## Finding the pressure that gives PbSb2O6 (P-31m) a target minimum direct gap

The target is a minimum direct gap of 3.495 eV for PbSb2O6 (P-31m), with a tolerance of 0.010 eV, and the setting to be varied is the pressure. The calculations are done with HSE06 in VASP 6.6.1. The geometries were taken from an earlier relaxation with PBEsol. The calculations are possible at the settings 0, 3, 6 and 12 GPa and at no others.

The initial run is made at 0 GPa and gives 3.580 eV. With the first run at an extreme setting and its value too high, all remaining choices lay on one side. Of these, 6 GPa was taken next. Its result was 3.472 eV. With the target somewhere between the values at 0 GPa and 6 GPa, the search continues at 3 GPa, where the result is 3.522 eV. The target of 3.495 eV lies between the results for 3 GPa and 6 GPa, which are neighbouring settings, yet neither result falls within the tolerance. The closest is 6 GPa, with 3.472 eV. A straight line between the two results reaches the target at about 4.6 GPa.